The question here is which of 9 crystals of three elements has a density of 2.402 g/cm³, to within 0.300 g/cm³. I calculated the density of the candidates one after another with PET-MAD-S 1.6, using UPET 0.3.1.

I list below the mean atomic mass of each candidate, which is known in advance.

| candidate | mean atomic mass (u) |
|---|---|
| InCuAu (Cmcm) | 125.1 |
| SrPdO2 (P4/mmm) | 56.5 |
| GeSn6C5 (R3) | 70.4 |
| Re2PbO6 (R-3m) | 75.1 |
| SiGe2C (P-4m2) | 46.3 |
| ReMoO6 (P4/mmm) | 47.3 |
| AlGa5P6 (P3m1) | 46.8 |
| TiPtMo2 (P4_2/mmc) | 108.7 |
| KAlO2 (Fd-3m) | 24.5 |

Among crystals of three elements, a higher mean atomic mass has in earlier calculations mostly gone together with a higher density, and I relied on this to choose the next candidate. I started the search with AlGa5P6, whose density came out as 3.833 g/cm³. This is too high, so I turned to a crystal with a lower mean atomic mass: KAlO2, whose mean atomic mass is 24.5 u. It gave 2.563 g/cm³. The crystal thus meets the criterion, and the search was complete after two runs.